**Finding one of the crystals that contain gallium with the wanted maximum zone-centre phonon frequency without LO shift**

We set out to find which of 11 crystals that contain gallium has a maximum zone-centre phonon frequency without LO shift of 914.27 cm⁻¹, within 20.00 cm⁻¹, calculating the maximum zone-centre phonon frequency without LO shift with PET-OMat-S in UPET for one candidate at a time. Earlier calculations have already given the bulk modulus for every candidate, and these values are collected in the following table.

```
candidate    structure  bulk modulus (GPa)
Al2GaSbAs2       I-4m2                  57
Al2GaIn2P5          Cm                  71
Al3Ga2As4P         R3m                  67
Ga2In5As3P4        R3m                  56
AlGa4P3N2          R3m                  96
Al3GaB2N6         P31m                 225
AlGaIn4N6         P3m1                 134
GaIn5P6             Pm                  61
ScGaCu2Se4         I-4                  60
TaGaCd2P4         Pmm2                  62
ScAl2GaN4          I-4                 166
```

For crystals that contain gallium, previous results indicate that the maximum zone-centre phonon frequency without LO shift tends to be higher where the bulk modulus is higher, and the choice of the next candidate followed this trend.

The first candidate was AlGaIn4N6, whose maximum zone-centre phonon frequency without LO shift came out as 727.38 cm⁻¹. That was lower than wanted, so the search continued with ScAl2GaN4, which has a higher bulk modulus at 166 GPa. Its result was 662.47 cm⁻¹. With ScAl2GaN4, the result moved away from the target instead of toward it, a reminder that the bulk modulus does not decide everything. The search continued. As that fell short of the target, Al3GaB2N6 followed, a crystal with a higher bulk modulus (225 GPa), and it gave 913.13 cm⁻¹. The search therefore stopped with this crystal as the one being looked for.